This search covers 11 crystals that contain tin. The goal is a band gap of 1.29 eV, within 0.07 eV. Candidates are calculated one at a time with HSE06 in VASP. The atomic positions and cells had already been relaxed with PBE+D3(BJ). Each candidate comes with a known mean atomic mass. Here are the values.

```
candidate	mean atomic mass (u)
ZrSn2Te3Se3 (P3m1)	105.37
Sn3SeS5 (R3)	66.16
SnCl4 (P2/c)	52.10
PtSn2Te3SeS2 (P3m1)	106.49
SnSeS (Pmn2_1)	76.58
SnTeS (P3m1)	92.79
Sn2SeS3 (P3m1)	68.76
Mo3SnSe3S5 (P3m1)	66.98
PtSnTe4 (P-3m1)	137.36
Sn2SeS3 (P2/m)	68.76
ZrHfSn3Se5S5 (P3m1)	78.73
```

Earlier data on crystals that contain tin help here. In these, the band gap is mostly smaller where the mean atomic mass is higher. This tells us which candidate to try. First comes SnTeS. The calculated band gap is 0.00 eV. This is too low. So we pick a crystal with a lower mean atomic mass: Sn3SeS5, with 66.16 u. It gives 1.86 eV. The last two results give a linear estimate. The target should lie at a mean atomic mass of about 74.32 u. Among those left, SnSeS is closest at 76.58 u. It yields 1.26 eV. This crystal meets the tolerance. The search ends after three runs.